**The band gap of crystals that contain nitrogen and the selection of a candidate**

The question here is which of 11 crystals that contain nitrogen has a band gap of 1.16 eV, within 0.10 eV. The band gap is calculated for one candidate at a time with PBEsol in SIESTA 5.4.2. Prior to the calculations reported here, each structure was relaxed with HSE06. Already known for all candidates, the mean atomic mass is collected in the table below.

<table>
<tr><th>candidate</th><th>structure</th><th>mean atomic mass (u)</th></tr>
<tr><td>TaCd2N3</td><td>C2/m</td><td>74.63</td></tr>
<tr><td>Si3Ge3N8</td><td>C2</td><td>29.59</td></tr>
<tr><td>MgZnC2N4</td><td>I2_12_12_1</td><td>21.22</td></tr>
<tr><td>MgZn3C4N8</td><td>C2</td><td>23.78</td></tr>
<tr><td>Ge3N4</td><td>P6_3/m</td><td>39.13</td></tr>
<tr><td>Si3Sn3N8</td><td>C2</td><td>39.46</td></tr>
<tr><td>Hf3Si3N8</td><td>C2</td><td>52.27</td></tr>
<tr><td>Al3B3SbP2N3</td><td>P31m</td><td>28.26</td></tr>
<tr><td>Ga2B3N5</td><td>Cm</td><td>24.19</td></tr>
<tr><td>Mg3ZnC4N8</td><td>C2</td><td>18.65</td></tr>
<tr><td>ZnCN2</td><td>I-42d</td><td>26.35</td></tr>
</table>

Among crystals that contain nitrogen, a higher mean atomic mass has mostly gone with a smaller band gap in earlier results, and the choice of candidates follows this.

The first candidate is Ge3N4, with a band gap of 2.28 eV. Since the value is too high, a crystal with a higher mean atomic mass is chosen next. This is Hf3Si3N8, with 52.27 u, and it gives 1.73 eV. To bring the value down, the next candidate is TaCd2N3, whose mean atomic mass is higher at 74.63 u. The result is 1.14 eV. The tolerance is satisfied, which identifies this crystal as the one the search was looking for.